# Ir2Si (P6_3/mmc): finding the right pressure for a target maximum zone-centre phonon frequency without LO shift

Looking for the pressure that puts the maximum zone-centre phonon frequency without LO shift of Ir2Si (P6_3/mmc) at 369.8 cm⁻¹ to within 2.0 cm⁻¹, using r2SCAN calculations in VASP. The available settings are limited to 0, 5, 10 and 20 GPa, and the answer must be sought among these.

The first run, at 0 GPa, gives 359.5 cm⁻¹. First run was at the edge of the available settings, and the value fell short. That leaves only settings on one side to try. Running 5 GPa next: 371.1 cm⁻¹. Close enough to 369.8 cm⁻¹, so we're done. Between the runs, interpolation gives about 4.44 GPa for exactly 369.8 cm⁻¹.